**Picking a crystal by its mean nearest-neighbour distance among crystals that contain phosphorus**

Here's the question. We have 12 crystals that contain phosphorus. Which one has a mean nearest-neighbour distance of 1.9501 Å, within 0.0300 Å? We calculate the mean nearest-neighbour distance with r2SCAN+rVV10 in the unnamed code, one candidate at a time.

Here's the mean atomic mass of each candidate. That part is known already.

| candidate | structure | mean atomic mass (u) |
|---|---|---|
| B4PN3 | P3m1 | 14.53 |
| Ga2In3P5 | I-4m2 | 63.88 |
| Ga4SbAsP2 | I-42m | 67.19 |
| YPO4 | I4_1/amd | 30.65 |
| AlB5P2N4 | P3m1 | 16.58 |
| InB2P3 | Fmm2 | 38.23 |
| AlGa4In3P8 | Pm | 56.13 |
| YP5 | P2_1/m | 40.63 |
| Al3As2P | Imm2 | 43.63 |
| HgP4 | P2_1/c | 64.90 |
| AlP2N3 | Fmm2 | 21.83 |
| ScPbPBr2 | P-6m2 | 88.59 |

Earlier results for crystals that contain phosphorus show a pattern. Those with a higher mean atomic mass mostly have a larger mean nearest-neighbour distance. We use that to pick the next candidate.

Start with Al3As2P. It comes out at 2.3981 Å. That's above the target. We go for a lower mean atomic mass: AlB5P2N4, with 16.58 u. Result: 1.6728 Å. A linear estimate from the last two results says: mean atomic mass near 26.92 u. The nearest candidate left is YPO4, with 30.65 u. Result: 1.6667 Å. The rule of thumb didn't hold for YPO4. Its result is further from the target. The mean atomic mass alone doesn't decide it. We carry on. Since the result falls short of the target, the next candidate is YP5, with a higher mean atomic mass of 40.63 u. Its result is 2.2941 Å. From the last two points, a straight line gives a mean atomic mass of roughly 35.16 u. InB2P3 is closest among the rest, at 38.23 u. We get 1.9585 Å. That is close enough to 1.9501 Å. We are done after five runs.